Target: a density of 5.583 g/cm³, within 0.200 g/cm³. Candidates: 12 crystals that contain oxygen. Method: rev-vdW-DF2 in VASP, one crystal per run. The candidates and their known mean atomic mass are listed below.

```
candidate   structure  mean atomic mass (u)
Tl3As5O9         P31m                 66.57
TaInPb2O6        Pmm2                 80.62
La4SnPb3O4       I4mm                113.33
TlMo2BiO6        Pmm2                 70.13
TiWO5          Pmc2_1                 44.53
GaAgO2         P4/mmm                 52.40
SnO2        CdI2 type                 50.24
MgHf2GeO6          R3                 54.99
Ga2CdSiO6       P-6m2                 37.59
Ca2SO           P-4m2                 32.05
ZnSn3O4            Cm                 60.69
ZnCu2SnO5        P3m1                 43.46
```

For crystals that contain oxygen, previous results indicate that the density mostly rises with the mean atomic mass: a higher mean atomic mass tends to mean a higher density. The choice of candidate follows this trend.

First up is Ca2SO, with a calculated density of 3.054 g/cm³. Since the value is too low, the next choice is Tl3As5O9, whose mean atomic mass of 66.57 u is higher. It yields 5.665 g/cm³. That meets the requirement, and this crystal is the one the search was after. The search took two runs.